Locating a target maximum zone-centre phonon frequency without LO shift among crystals of space group R-3m

We want to find, among 12 crystals of space group R-3m, one whose maximum zone-centre phonon frequency without LO shift is 564.6 cm⁻¹ to within 20.0 cm⁻¹. Each candidate is calculated in turn with LDA in SIESTA.

The table below lists the bulk modulus of each candidate, taken from earlier calculations.

| candidate | bulk modulus (GPa) |
|---|---|
| CuPdO2 | 201.02 |
| CdPbSe2 | 69.22 |
| LiAgCl2 | 48.31 |
| NbInS4 | 90.35 |
| Bi2S3 | 48.12 |
| ZrPbN2 | 171.93 |
| InAuO2 | 148.47 |
| CsCd4P3 | 56.87 |
| GaS | 37.29 |
| Al2GeTe4 | 38.60 |
| LiYTe2 | 39.90 |
| Ge2SeS | 72.65 |

In earlier results for crystals of space group R-3m, the bulk modulus and the maximum zone-centre phonon frequency without LO shift mostly rise together, those with a higher bulk modulus having a higher maximum zone-centre phonon frequency without LO shift. We follow this trend in choosing.

1. The search opens with CdPbSe2, whose maximum zone-centre phonon frequency without LO shift is 160.5 cm⁻¹.
2. Since the result is too low, we move to ZrPbN2, whose bulk modulus of 171.93 GPa is higher. Its result is 559.5 cm⁻¹.

That settles the search: this crystal is the one that was looked for.